Among 12 crystals that contain tin, the one with a band gap of 2.400 eV, within 0.090 eV, was sought by calculating one candidate after another with rev-vdW-DF2 in CP2K. Each structure entered these calculations after a prior relaxation with PBEsol. Known values of the mean atomic mass for all candidates are collected in the following table.

```
candidate             mean atomic mass (u)
BaZr2SnO6 (P4/mmm)                   53.45
Sn2Pb2TeSe3 (I4/mmm)                127.04
Mg2Sn3SeS4 (Imm2)                    61.20
LiAuSn2 (P-3m1)                     110.33
InSn (I-4m2)                        116.76
GeSn5N8 (Pm)                         55.59
Si4SnC5 (P3m1)                       29.11
HfSnPb2O6 (P4mm)                     80.76
Cs2GeSnI6 (R3m)                     121.86
Ti2SiSn (P-6m2)                      60.63
MgSnN2 (R-3m)                        42.76
Ba2TiSnO6 (Amm2)                     53.72
```

Since earlier results for crystals that contain tin mostly pair a higher mean atomic mass with a smaller band gap, candidates were chosen with this in mind.

1. Starting with BaZr2SnO6, the calculation yields 3.106 eV.
2. Being too high, the result leads to HfSnPb2O6, a candidate with a higher mean atomic mass of 80.76 u. Its calculation gives 2.356 eV.

This is the crystal the search was looking for, so no further candidates were examined.